### Search over pressure for a prescribed lattice parameter a of TiSi2C3 (P3m1)

This section describes a search for the pressure at which the calculated lattice parameter a of TiSi2C3 (P3m1) equals 2.81 Å within 0.01 Å. All runs used PBEsol as implemented in VASP 6.6.1. Runs are available at 0, 5, 10, 15 and 20 GPa and at no other settings.

We began at 10 GPa, which yields 2.76 Å. The current value is too low. As pressure usually shortens the lattice parameters, the appropriate next setting is 5 GPa, and this yields 2.79 Å.

The last two values, joined by a straight line, point to about 1.7 GPa. Since 0 GPa is the closest available setting, it was used next and gives 2.81 Å. As this falls within the tolerance, the search stops, having taken three runs in total.